Goal: a mean nearest-neighbour distance of 2.37 Å, within 0.04 Å, among 10 crystals that contain lanthanum. Candidates are calculated singly with PBEsol in the unnamed code. Known values of the mean atomic mass for the candidates are listed here.

```
candidate    structure  mean atomic mass (u)
La3GaO           Pm-3m                100.49
LiLaSi3           I4mm                 46.02
LaGa3Rh           I4mm                 90.20
LaAlO3            Imma                 42.78
LaLu3Al4O12      Im-3m                 48.19
LaLuO3            P3m1                 72.38
LaH3             Fm-3m                 35.48
SrLa3As3S        P-6m2                 95.15
LaAu              Cmcm                167.94
LaYAl2O6        P4/mmm                 37.78
```

Earlier results hold a useful trend for crystals that contain lanthanum. Their mean nearest-neighbour distances mostly rise with their mean atomic masses, so a higher mean atomic mass points to a larger mean nearest-neighbour distance, and this guides the choice.

The first candidate is LiLaSi3, with a mean nearest-neighbour distance of 2.60 Å. This is too high, so the next candidate has a lower mean atomic mass: LaH3, at 35.48 u. It gives 2.38 Å. The match is within the tolerance, so the search over crystals is complete.